This memo tracks a search: for LiScS2 (P-6m2), what thickness of a film with (11-20) faces brings the ionisation energy to 5.11 eV within 0.02 eV? Each run uses PBEsol in VASP. The settings available for runs are 4.3, 8.7, 13 and 17.4 Å, and only those.

First up is 4.3 Å, giving 5.56 eV.

Run one was already at the end of the range, and the value was too high. That leaves one direction to go, so the next run used 8.7 Å. Result: 5.12 eV. That result is within the tolerance, which wraps up the search after two runs.